Zn4CdTe5 (Cm): share of Zn replaced by Mg required for a given volume per atom

The aim was to find the share of Zn replaced by Mg at which the volume per atom of Zn4CdTe5 (Cm) reached 31.95 Å³, within 0.20 Å³. This was determined by calculations with PBEsol in VASP. Calculations could be carried out only at 0, 12.5, 62.5, 87.5 and 100 %.

At 0 %, the starting point, the result was 29.15 Å³.

The first run, at an extreme setting, had fallen short of the target. With only one direction open, 62.5 % came next. Its result was 31.88 Å³.

This lay within the tolerance, and no further settings were tried.